# Searching crystals of four elements for a target mean nearest-neighbour distance

Task: find which of 14 crystals of four elements has a mean nearest-neighbour distance of 2.12 Å within 0.05 Å, calculating the mean nearest-neighbour distance with r2SCAN in VASP for one candidate at a time.

Known mean atomic mass of each candidate:

\begin{tabular}{lrr}
\hline
candidate & structure & mean atomic mass (u) \\
\hline
ZrTiVN & P-6m2 & 51.01 \\
Al2Ni2CuPt & P-4m2 & 71.66 \\
Rb2BiAsO6 & Fm-3m & 55.08 \\
ZnCu2SiTe4 & I-42m & 91.37 \\
Ta2CrMoP4 & P3m1 & 79.22 \\
Li8SiSnO8 & Amm2 & 18.35 \\
InBAsN & P3m1 & 53.64 \\
CoPt2W2Si4 & P3m1 & 103.23 \\
Ni6Ir2Si7Ge & Pm & 62.86 \\
KNaIn2Te4 & I422 & 100.27 \\
Ag3Bi2SbTe6 & P-3m1 & 135.74 \\
LaSc2SbO6 & R32 & 44.66 \\
Sc2Ge2Te4S & Cm & 86.40 \\
HfTa2Nb4N7 & C2/m & 72.15 \\
\hline
\end{tabular}

For crystals of four elements, earlier results link a higher mean atomic mass mostly to a larger mean nearest-neighbour distance. The next candidate is picked accordingly. The first run, for HfTa2Nb4N7, gives 2.18 Å. Too high. Next is Al2Ni2CuPt, whose mean atomic mass is lower (71.66 u). Result: 2.42 Å. Al2Ni2CuPt moves away from the target, so mean atomic mass is not the only factor. Continuing. To come down, the search turns to a lower mean atomic mass: ZrTiVN (mean atomic mass 51.01 u) yields 2.34 Å. The result is too high. LaSc2SbO6, with the lower mean atomic mass of 44.66 u, follows and gives 2.13 Å. This crystal is therefore the answer, found after four runs.